I ask at which biaxial strain in the (001) plane the band gap of BaSrZrSnO6 (F-43m) reaches 6.31 eV, within 0.02 eV, and answer this with HSE06@PBE calculations in GPAW. Before these calculations, I relaxed the crystal structures with a different method, PBEsol. Calculations were feasible at -0.8, 0, +0.8 and +1.6 % and at no other setting.

A first calculation at 0 % results in 6.17 eV. Since the result is too low and one run does not indicate the direction, I add a run at −0.8 %, which gives 6.30 eV. This matches the target of 6.31 eV within the tolerance, so I stopped the search after two runs.